Setting the pressure to obtain a target lattice parameter b for Mo4Te4Se3S (Cm)

Our question concerns Mo4Te4Se3S (Cm): what pressure brings its lattice parameter b to 3.38 Å, give or take 0.01 Å? To find out, we run r2SCAN+rVV10 calculations in VASP. For this task, the runs have been set up at 0, 2, 4, 6 and 8 GPa and at no other settings.

A first run at 4 GPa gives a value of 3.36 Å. Our current result is too low, and we know that pressure usually shortens the lattice parameters. This tells us which side of the range to search, and the next run, with 2 GPa, gives 3.38 Å. Since the value now falls within the tolerance, no further runs are needed, and the search finishes after two runs.